Our task is to find, among 13 crystals that contain gold, a crystal with a bulk modulus of 139 GPa, within 5 GPa. Each candidate is calculated in turn with PET-OMat-S, using UPET.

Each candidate's volume per atom is already available from earlier calculations, and the table below sets these values out.

| candidate | volume per atom (Å³) |
|---|---|
| MnAl5Co2AuPt (Pm) | 13.445 |
| AgAuI2 (R3m) | 35.490 |
| AuIrSe2 (R-3m) | 22.981 |
| Au4SnPbP4 (Amm2) | 21.376 |
| Al3InCu2Au2Te8 (C2) | 30.223 |
| Au2SiS3 (Cc) | 27.472 |
| Ti2CoAuP2 (Pmn2_1) | 14.191 |
| CuAg3Au2Sn2 (Amm2) | 18.740 |
| FeCo2Au4 (R-3m) | 15.422 |
| Cs2InAuI6 (P4/mmm) | 43.161 |
| CoAu3Sn4 (P2/m) | 21.791 |
| Ca2AgAuP2 (P-6m2) | 21.220 |
| LaNbCoAu (Amm2) | 21.236 |

Among crystals that contain gold, a larger volume per atom has mostly gone together with a lower bulk modulus in earlier results. We use this trend to decide which candidate to try next. Our first choice is CuAg3Au2Sn2, for which we obtain 83 GPa. As the last result is too low, we pick Ti2CoAuP2, whose volume per atom of 14.191 Å³ is smaller, and find 132 GPa. The straight line through the two most recent results reaches the target at a volume per atom of about 13.541 Å³. Choosing the nearest remaining crystal, MnAl5Co2AuPt with 13.445 Å³, we find 139 GPa. Since this is within the tolerance of the target, this crystal is the one we were looking for.